**Finding the biaxial strain in the (0001) plane that gives MoTeS (R3m) a set band gap**

The biaxial strain in the (0001) plane is sought at which the band gap of MoTeS (R3m) comes to 0.658 eV (tolerance 0.005 eV). Method: r2SCAN+D3(BJ) in VASP 6.6.1. The available settings are -2.4, -1.6, -0.8 and 0 %, and no others.

First, at 0 %, the result is 0.588 eV.

Since the first run, at an end setting, already gave a value that is too low, only one side is left. Next: −1.6 %, giving 0.655 eV.

This lies within the tolerance. Done after two runs.